Screening crystals that contain indium for a target value of the minimum direct gap

Using PBE in CP2K, the minimum direct gap is calculated for one candidate after another, in order to find which of 8 crystals that contain indium reaches 0.7 eV within 0.1 eV. Prior to the calculations, each crystal structure had been relaxed with PBEsol.

The candidates are listed below together with their known mean atomic mass.

\begin{tabular}{lr}
\hline
candidate & mean atomic mass (u) \\
\hline
YInO3 (R32) & 50 \\
YAlIn2N4 (I4/mmm) & 50 \\
Ga4In3N7 (R3m) & 52 \\
Sc2Ga5InN8 (P-42m) & 42 \\
AlGaInP3 (P3m1) & 51 \\
Al4In3As4P3 (R3m) & 60 \\
Sc2AlInN4 (P2/m) & 36 \\
ScAlGaInSe6 (R3) & 73 \\
\hline
\end{tabular}

The choice is guided by earlier results for crystals that contain indium: where the mean atomic mass is higher, the minimum direct gap mostly takes a smaller value. The search begins with AlGaInP3. Its minimum direct gap is calculated to be 1.1 eV. To lower the result, the search moves to a higher mean atomic mass: Al4In3As4P3, with 60 u, gives 0.9 eV. A straight line through the last two results puts the target at a mean atomic mass of about 69 u. Of the crystals left, ScAlGaInSe6 comes nearest, with 73 u. It gives 0.7 eV. This crystal therefore satisfies the condition, and the search ends after three runs.